Selecting crystals of space group Pmm2 by mean nearest-neighbour distance

The mean nearest-neighbour distance of 13 crystals of space group Pmm2 is calculated one by one with PET-MAD-S 1.6 in UPET 0.3.1 until one comes to 2.6481 Å within 0.0400 Å. For every candidate the mean atomic mass is available beforehand:

```json
[
  {"candidate": "HfNb7C2N6", "mean atomic mass (u)": 58.6},
  {"candidate": "Ta3SbO10", "mean atomic mass (u)": 58.9},
  {"candidate": "Al4As3P", "mean atomic mass (u)": 45.5},
  {"candidate": "AlBSbN", "mean atomic mass (u)": 43.4},
  {"candidate": "TaNbCo5Ru", "mean atomic mass (u)": 83.7},
  {"candidate": "TaWMo2N4", "mean atomic mass (u)": 76.6},
  {"candidate": "In2Ni3Cu3Sb2", "mean atomic mass (u)": 84.0},
  {"candidate": "AlAg6Sb", "mean atomic mass (u)": 99.5},
  {"candidate": "TiMo", "mean atomic mass (u)": 71.9},
  {"candidate": "Ga2InSbAsP", "mean atomic mass (u)": 80.3},
  {"candidate": "SrCdAsBr", "mean atomic mass (u)": 88.7},
  {"candidate": "Mg3HgTe3S", "mean atomic mass (u)": 86.0},
  {"candidate": "CdHg3Te3S", "mean atomic mass (u)": 141.1}
]
```

The candidates are crystals of space group Pmm2. Earlier results for crystals of space group Pmm2 indicate that a higher mean atomic mass mostly comes with a larger mean nearest-neighbour distance, and this guides which candidate is tried. SrCdAsBr comes first and gives 2.8497 Å. The next candidate, TiMo, has a lower mean atomic mass of 71.9 u and gives 2.6678 Å. The value lies within the tolerance, so this crystal is the answer to the search.